# Finding the pressure that gives ZrPtGe (half-Heusler) a set density

Using PBEsol in Quantum ESPRESSO 7.5, we searched for the pressure giving a density of 10.62 g/cm³ for ZrPtGe (half-Heusler), to within 0.02 g/cm³. The search was limited to the settings for which runs were possible, namely 0, 2, 4 and 6 GPa.

A first run at 0 GPa gave 10.36 g/cm³.

So far the value had been too low. As pressure raises the density, the search continued at 2 GPa, where the result was 10.49 g/cm³.

A straight line through the last two runs reached the target at about 4.0 GPa. The nearest available setting was 4 GPa, which gave 10.61 g/cm³.

This met the target of 10.62 g/cm³ within the tolerance after three runs in total.

The following table records each run in the sequence in which it was performed.

| pressure (GPa) | density (g/cm³) |
|---|---|
| 0 | 10.36 |
| 2 | 10.49 |
| 4 | 10.61 |